We search 11 crystals that contain lithium for a Young's modulus of 83.45 GPa within 6.00 GPa, calculating each candidate separately with vdW-DF-cx in SIESTA 5.4.2. From earlier calculations, the formation energy of every candidate is known:

| candidate | formation energy (eV/atom) |
|---|---|
| LiLuCu2 (Heusler) | -0.03 |
| LiMgAl (half-Heusler) | 0.24 |
| Li2SnPb (P4/mmm) | -0.32 |
| Li2TaSbO6 (R3) | -2.25 |
| Na3LiH4 (Pm-3m) | -0.31 |
| LiBiSO (P4/nmm) | -1.26 |
| Li2InPt (F-43m) | -0.51 |
| Li2InPd (F-43m) | -0.44 |
| Li2InAg (F-43m) | -0.28 |
| LiZrAlPd (F-43m) | -0.61 |
| LiYAgP2 (Pmmm) | -0.73 |

This trend holds for crystals that contain lithium in earlier results: as the formation energy gets higher, the Young's modulus mostly gets lower. It guides which candidate comes next.

First, we calculate LiBiSO and obtain 103.27 GPa. The result exceeds the target. We pick LiYAgP2, with a higher formation energy of -0.73 eV/atom, and obtain 81.56 GPa. With this result inside the tolerance, the search is complete.